At which strain along [100] under uniaxial stress does the density of La2CoO4 (I4/mmm) reach 6.881 g/cm³, within 0.009 g/cm³? Calculations with PET-OMat-S in UPET answer this. The available settings are limited to -2, -1, 0, +1 and +2 %.

First run at 0 %: 6.952 g/cm³. So far the result is too high, and because stretching a crystal usually lowers its density, the search moves to +2 %: 6.856 g/cm³. Between 0 % and +2 % the target is crossed. The run at +1 % gives 6.903 g/cm³. No setting meets the tolerance. The target of 6.881 g/cm³ lies between the results for the neighbouring settings +1 % and +2 %, but neither is close enough. The closer is +1 %, with 6.903 g/cm³. A straight line between the two reaches the target at about +1.5 %.